This memo reports a search for the biaxial strain in the (110) plane at which CdZnS2 (P-4m2) has a volume per atom of 21.77 Å³, to within 0.02 Å³. All runs use PBEsol in VASP 6.6.1. Runs are available only at -1.6, -0.8, 0, +0.8 and +1.6 %.

Run 1 was made at 0 % and gave 21.88 Å³. The value so far is too high. Since stretching a crystal usually gives it more volume, the next run moves to -1.6 %, which gives 21.64 Å³. From the last two points, a linear estimate places the target at about -0.73 %. The run at -0.8 %, the closest setting, returns 21.77 Å³. The result meets the target (21.77 Å³) within tolerance. Search complete.

All runs described above are listed below in the order they were made.

<table>
<tr><th>strain (%)</th><th>volume per atom (Å³)</th></tr>
<tr><td>0</td><td>21.88</td></tr>
<tr><td>-1.6</td><td>21.64</td></tr>
<tr><td>-0.8</td><td>21.77</td></tr>
</table>